The aim was to find the strain along [1-100] under uniaxial stress that brings the transverse strain of Bi2Te2Se (R-3m) to 0.261 %, within a tolerance of 0.050 %, on the basis of rVV10 calculations carried out in the unnamed code. Runs can be carried out only at -1.5, -0.75, +0.75 and +1.5 %, with no intermediate settings.

The first run, at +1.5 %, gives −0.507 %.
So far the value is too low. It is known that a crystal that is stretched in one direction usually shrinks across it, and the search therefore continues with −0.75 %, for which we obtain 0.261 %.
The result lies close enough to 0.261 % to fall within the tolerance, and no further runs are needed.